The question here is at which biaxial strain in the (0001) plane the density of TaNbC2 (R-3m) reaches 10.851 g/cm³, within 0.010 g/cm³. I answered it with PET-MAD-S 1.6 calculations in UPET. Keep in mind that we can run it at 0, +0.75, +1.5 and +2.25 %, and at no other setting.

At 0 %, the first calculation gave 11.023 g/cm³.

The value so far is too high. Since stretching a crystal usually lowers its density, the next setting belongs on the side that corrects this, so I tried +0.75 %, which gives 10.943 g/cm³.

Drawing a straight line through the last two results puts the target at roughly +1.61 %. The closest setting I could use was +1.5 %, and it gave 10.857 g/cm³.

This result is close enough to 10.851 g/cm³, so no further runs are needed. The search took three runs in total.